### Which crystal fits? A target minimum direct gap among crystals that contain scandium

The task is to find a crystal among 8 crystals that contain scandium whose minimum direct gap is 3.36 eV. A deviation of 0.10 eV is allowed. We calculate one candidate after another with PBEsol in Quantum ESPRESSO. Previous calculations provide the mean nearest-neighbour distance for all candidates. They are listed in the following table.

```
candidate,structure,mean nearest-neighbour distance (Å)
Sc2Cu2SeS3,C2,2.3356
MgScTe2I,I-4m2,2.8215
Y2Sc3AlN6,Cm,2.1742
Sc4GaN5,R3m,2.0471
Ca2ScTaO6,P4/mmm,2.0991
Sc2SeO2,I4/mmm,2.2671
ScAlSi2O7,C2,1.6962
Sc2InN3,P4/mmm,2.2332
```

For crystals that contain scandium, earlier results link two properties. A larger mean nearest-neighbour distance mostly comes with a smaller minimum direct gap. We pick candidates with this in mind.

We begin with Ca2ScTaO6, which gives 2.00 eV.

We are below the target. Next is ScAlSi2O7, with a smaller mean nearest-neighbour distance of 1.6962 Å. Its result is 4.73 eV.

Too high. We move to a larger mean nearest-neighbour distance and choose Sc4GaN5 (2.0471 Å). The result is 2.52 eV.

The search ends here without a match. Based on the results so far and the rule that guided the search, the wanted crystal should have a mean nearest-neighbour distance between 1.6962 Å and 2.0471 Å. None of the untried candidates has a mean nearest-neighbour distance in that range. The closest result was that of Sc4GaN5, with 2.52 eV. The search took three runs in total.